Sought: one of 10 crystals that contain titanium with a density of states near the Fermi level of 0.51 states/eV per atom, within 0.04 states/eV per atom. Candidates are calculated one at a time with rev-vdW-DF2 in CP2K. The structures used here were relaxed with PBE in advance. The following table gives the known mean atomic mass of each candidate.

| candidate | structure | mean atomic mass (u) |
|---|---|---|
| Sr2TiNbO6 | P4/mmm | 41.20 |
| TiTa | CsCl type | 114.41 |
| Ti2Pd3 | Cmcm | 83.00 |
| Ti2Nb2CN | Pm | 51.26 |
| ZrHfTiN3 | P3m1 | 59.93 |
| Ti2SiGe3 | C2 | 56.95 |
| Ti3Pt | Pm-3n | 84.67 |
| Ti2V2CN | Pm | 37.27 |
| HfTi2N3 | Immm | 52.71 |
| Ti2Ta2CN | Pm | 80.61 |

The choice is guided by earlier results for crystals that contain titanium: a higher mean atomic mass usually comes with a higher density of states near the Fermi level. For Ti2Pd3, the first candidate, the density of states near the Fermi level is 0.81 states/eV per atom. The value lies above the target, so ZrHfTiN3 is chosen for its lower mean atomic mass, 59.93 u. It yields 0.35 states/eV per atom. The value falls short of the target, so the next candidate has a higher mean atomic mass. Ti2Ta2CN, at 80.61 u, gives 0.50 states/eV per atom. The result is within the tolerance. This crystal is the one sought, found after three runs.